At which biaxial strain in the (0001) plane does the density of SrGaSiH (P3m1) come to 4.042 g/cm³, within 0.010 g/cm³? To answer this, PET-MAD-S 1.6 calculations are run in UPET at several settings. No run can be made at settings other than -2, -1, 0, +1 and +2 %.

The first run, at −2 %, gives 4.243 g/cm³. The next setting follows from the fact that stretching a crystal usually lowers its density. Since the value so far is too high, the run is made at 0 %, and the result is 4.143 g/cm³. The last two results define a straight line that reaches the target at about +2.0 %. Since the closest setting available is +2 %, the next run uses it and gives 4.049 g/cm³. This value matches 4.042 g/cm³ within the tolerance, which ends the search.